The task is to find which of 13 crystals of four elements has a volume per atom of 28.74 Å³, give or take 0.80 Å³. Each candidate is calculated in turn with MACE-MPA-0, using MACE. To guide the choice, the table below gives the mean atomic mass of each candidate, which is known in advance.

```
candidate           mean atomic mass (u)
SrAl2B2O7 (R32)                     22.9
Mg3ZnCoO5 (Imm2)                    27.7
LaAl2BO6 (R32)                      30.0
TaGaNi3Cu3 (Pmmm)                   77.2
Ca2ScTaO6 (P4/mmm)                  40.2
Cu2ZnSnS4 (Pmn2_1)                  54.9
Mn2Rh2SbAs3 (Pm)                    82.8
Mg2ZnCdTe4 (Cm)                     92.1
NbAlCoCu (P4mm)                     60.6
Cd2SeSO8 (Pm)                       38.7
InHgSnO4 (Pmc2_1)                   71.2
BaMnPbAs (Imm2)                    118.6
NaLiMn4S8 (F-43m)                   36.2
```

Among crystals of four elements, a higher mean atomic mass has mostly gone together with a larger volume per atom in earlier results, and the search makes use of this. The calculation for Cu2ZnSnS4, the first candidate, gives 20.41 Å³. The last result lies below the target, which calls for a higher mean atomic mass. The candidate Mn2Rh2SbAs3, at 82.8 u, yields 16.44 Å³. With Mn2Rh2SbAs3, the value went the wrong way despite the rule of thumb. Clearly the mean atomic mass is not the only factor, and the search continues. To bring the value up toward the target, we take BaMnPbAs, with a higher mean atomic mass of 118.6 u. Its result is 29.20 Å³. The target of 28.74 Å³ has now been reached closely enough, and this crystal ends the search after three runs.